# Pressure required for a target lattice parameter a in AgSn2 (P6/mmm)

At which pressure does the lattice parameter a of AgSn2 (P6/mmm) come to 5.152 Å, within 0.007 Å? Calculations with r2SCAN in VASP are used to answer this. Results can be obtained for 0, 2, 4 and 6 GPa, and for no setting in between or beyond.

Starting at 0 GPa, the result is 5.257 Å. The next run uses 4 GPa and gives 5.155 Å. It was chosen because the value so far is too high and pressure usually shortens the lattice parameters. This run is within the tolerance. No further settings are tried.